**Finding the thickness of a film with (100) faces that gives FeCo8 (I4/mmm) the wanted maximum atomic spin moment**

The question here is which thickness of a film with (100) faces gives FeCo8 (I4/mmm) a maximum atomic spin moment of 2.571 μB, within 0.001 μB, and we settled it with PBEsol calculations in the unnamed code. Calculations are available only at 3.7, 7.4, 11.1 and 14.8 Å, so the answer is limited to these settings.

Starting at 3.7 Å, we obtain 2.403 μB.

With the first run at an extreme setting giving too low a value, there was only one way to go, and 7.4 Å was run next, giving 2.473 μB.

The change was in the right direction but too small, and the next run, at 11.1 Å, goes further. It gives 2.570 μB.

The target, 2.571 μB, is thus reached within the tolerance after three runs, and the search ends.